Control of the band gap of GeSnO2 (Cmc2_1) through the pressure

At which pressure does the band gap of GeSnO2 (Cmc2_1) come to 1.42 eV, within 0.01 eV? We answered this with optB88-vdW calculations in SIESTA. Only 0, 1.5, 3 and 4.5 GPa are available as settings for the runs.

A first calculation at 0 GPa yields 1.53 eV.

The result of the first run was too high. That run used a setting at the end of the range, so only one side was left to search. With 1.5 GPa, the value was 1.42 eV.

This is within the tolerance, and the search ends.